To find out which pressure brought the mean nearest-neighbour distance of AlGa2BAs4 (Pm) to 2.2263 Å (within 0.0020 Å), I did a series of calculations in tblite with GFN1-xTB. Runs were possible at 0, 1.5, 3 and 6 GPa and at no other settings.

I started at 1.5 GPa, which gave 2.2588 Å. Since pressure usually brings the atoms closer together and the current value was too high, the next run went to 6 GPa. That run gave 2.2264 Å. With that run inside the tolerance, the search was complete after two runs.